Among 10 crystals that contain hafnium, we look for a formation energy of -2.1266 eV/atom. Anything within 0.1000 eV/atom will do. The formation energy comes from LDA calculations in Quantum ESPRESSO, done for one candidate after another.

From earlier calculations, we have the following values of volume per atom.

```json
[
  {"candidate": "HfTi5N6", "structure": "C2/m", "volume per atom (Å³)": 9.477},
  {"candidate": "HfWB2", "structure": "Amm2", "volume per atom (Å³)": 11.026},
  {"candidate": "HfTiAsC", "structure": "P4/mmm", "volume per atom (Å³)": 14.688},
  {"candidate": "Sr2HfFeO6", "structure": "Fm-3m", "volume per atom (Å³)": 11.562},
  {"candidate": "HfTiV2O8", "structure": "Imm2", "volume per atom (Å³)": 10.258},
  {"candidate": "ZrHfSi2", "structure": "Pmmm", "volume per atom (Å³)": 16.802},
  {"candidate": "HfNb2VN4", "structure": "P2/m", "volume per atom (Å³)": 10.066},
  {"candidate": "Hf3CN", "structure": "R-3", "volume per atom (Å³)": 13.672},
  {"candidate": "Hf2PC", "structure": "R-3m", "volume per atom (Å³)": 14.435},
  {"candidate": "ZrHfV2Si4", "structure": "Pm", "volume per atom (Å³)": 14.582}
]
```

We can use a trend seen in crystals that contain hafnium. Those with a larger volume per atom mostly have a higher formation energy.

1. First up: ZrHfSi2. We get a formation energy of -0.5871 eV/atom.
2. Too high, so the next pick has a smaller volume per atom. That is Hf3CN, at 13.672 Å³, and it comes out at -1.2553 eV/atom.
3. A linear estimate from the last two results points to a volume per atom near 9.591 Å³. The closest remaining candidate is HfTi5N6, with 9.477 Å³. Its result is -2.1776 eV/atom.

This crystal meets the target, -2.1266 eV/atom, and we stop after three runs.